Calculations with PBEsol in VASP search 8 crystals of space group Cmmm for a density of 8.302 g/cm³, within 0.100 g/cm³, one candidate at a time. The following table gives the known mean atomic mass of all candidates.

| candidate | mean atomic mass (u) |
|---|---|
| FeCo | 57.4 |
| HfNi4AsP | 74.2 |
| NbTlO4 | 60.2 |
| NbGaO4 | 37.8 |
| VAsF | 48.3 |
| Sn4TeSe3 | 104.9 |
| NbInO4 | 45.3 |
| AlTl | 115.7 |

Among crystals of space group Cmmm, a higher mean atomic mass mostly goes with a higher density, as earlier results show. The search uses this to pick candidates.

The search starts with VAsF, whose density comes out at 5.314 g/cm³. Too low, so we pick a crystal with a higher mean atomic mass. The choice is Sn4TeSe3, at 104.9 u, which gives 6.336 g/cm³. The value lies below the target, and AlTl, with a higher mean atomic mass of 115.7 u, comes next. The calculation yields 8.288 g/cm³. This meets the target of 8.302 g/cm³, so this crystal is the one sought.